Screening crystals that contain yttrium for a target maximum zone-centre phonon frequency without LO shift

This section describes a search among 15 crystals that contain yttrium for one whose maximum zone-centre phonon frequency without LO shift equals 645 cm⁻¹, within 20 cm⁻¹. Each candidate is calculated individually with PET-OMAD-S in UPET. The table below lists the previously calculated volume per atom for each of the candidates.

```
candidate          volume per atom (Å³)
YSc6InN8 (C2/m)                  11.738
LuYIr6B4 (P6/mmm)                13.137
LiYAuP2 (Pmmm)                   16.637
YAgSn (P-62m)                    22.673
YAlGaN3 (C2/m)                   10.974
YAu2 (I4/mmm)                    20.141
Ba2YTaO6 (Fm-3m)                 14.921
YSc4N5 (I4/mmm)                  11.837
YScIn2N4 (Cm)                    12.657
YSc2In2N5 (R3m)                  12.319
Y2InN3 (Immm)                    13.750
KYO2 (R-3m)                      15.694
Y3Sc2InSb6 (P3m1)                27.148
YAl2InN4 (Cm)                    13.463
YScInN3 (I4mm)                   12.737
```

Earlier results for crystals that contain yttrium show that those with a larger volume per atom mostly have a lower maximum zone-centre phonon frequency without LO shift. This relation is used to guide the choice of candidates.

For Y2InN3, the first crystal considered, the calculation gives 512 cm⁻¹.

As the result is too low, a candidate with a smaller volume per atom is taken next. For YAlGaN3 (10.974 Å³), the calculation gives 788 cm⁻¹.

A linear estimate from the two most recent results puts the target near a volume per atom of 12.412 Å³. The nearest remaining candidate is YSc2In2N5 (12.319 Å³), which yields 617 cm⁻¹.

On a linear estimate from the last two results, the target corresponds to a volume per atom of about 12.099 Å³. The candidate nearest to this is YSc4N5, at 11.837 Å³, and the calculation gives 648 cm⁻¹.

With this result the search is complete after four runs. The crystal matches 645 cm⁻¹ within the tolerance.